Strain along [010] under uniaxial stress and the transverse strain of SiGe (Ama2)

This search looked for the strain along [010] under uniaxial stress that brought the transverse strain of SiGe (Ama2) to 0.284 %, within 0.060 %, using MACE-MPA-0 calculations in MACE. The settings open to the runs were limited to -2, -1, +1 and +2 %.

The starting point was +1 %, where the value came out as −0.323 %.

The value so far was too low. Since a crystal that is stretched in one direction usually shrinks across it, the next run used −2 %, which gave 0.655 %.

A linear estimate from the last two runs put the target at about −0.9 %, so the next run was at −1 %, the closest setting available. It gave 0.325 %.

The result matched the target of 0.284 % within the tolerance, and no further runs were made.

The table below gives the full list of runs described above, ordered as they were made.

| strain (%) | transverse strain (%) |
|---|---|
| 1 | −0.323 |
| −2 | 0.655 |
| −1 | 0.325 |